Candidates: 13 crystals that contain zinc. Target Young's modulus: 74 GPa, within 4 GPa. Method: MACE-MPA-0 in MACE, one candidate at a time. Each candidate has a formation energy from earlier calculations. These are listed below.

```
candidate             formation energy (eV/atom)
Mg2Zn5O7 (R3m)                            −1.906
Zn4TeO7 (F-43m)                           −1.360
ZnBeSi2As4 (I-42m)                        −0.190
Zn3SiO5 (P4/nmm)                          −1.940
ZnAl6In3 (P1)                              0.104
Ti2ZnAg (P4/mmm)                          −0.050
ThLaZn4 (Pmma)                            −0.321
ZnCdGeO4 (Pmma)                           −1.505
ZrZn4Bi2As2 (P4/mmm)                      −0.052
ZnCdSn2Sb4 (Aem2)                         −0.026
ZnSiN2 (P3m1)                             −0.541
Zn4TeSeS2 (P-42m)                         −0.660
Zn2SeS (R3m)                              −0.758
```

For crystals that contain zinc, formation energy and Young's modulus tend to move in opposite directions. Earlier results show a higher formation energy mostly paired with a lower Young's modulus. This steers the choice. Zn4TeSeS2 is calculated first. It gives 66 GPa. This undershoots. The search turns to Zn2SeS, whose formation energy is lower at −0.758 eV/atom. The result is 75 GPa. This is the crystal that was looked for. The search took two runs.